### Finding the thickness of a film with (111) faces at which Cu2O (Pn-3m) reaches a target band gap

At which thickness of a film with (111) faces does the band gap of Cu2O (Pn-3m) reach 0.50 eV, within 0.01 eV? This question is answered by calculations with vdW-DF-cx in VASP. Structural relaxation was carried out beforehand, with PBE. Only the settings 5, 7.5, 10 and 12.5 Å can be used in the calculations.

We begin at 7.5 Å and obtain 0.55 eV.

Too high so far. To find out which way the value moves, we try 10 Å and obtain 0.50 eV.

Since this is within the tolerance, the search is complete.